At which strain along [1-100] under uniaxial stress does TaVN2 (P-6) reach a uniaxial stress of 3.05 GPa, within 0.60 GPa? We answer this with PBE calculations in VASP. Only the settings -1.5, -0.75, +0.75 and +1.5 % are available for runs.

A first run at +1.5 % returns 5.70 GPa.

So far the result is too high. Given that more stretching needs more tensile stress, +0.75 % is the natural next step, and it gives 2.90 GPa.

The target of 3.05 GPa is thus met within the tolerance after two runs.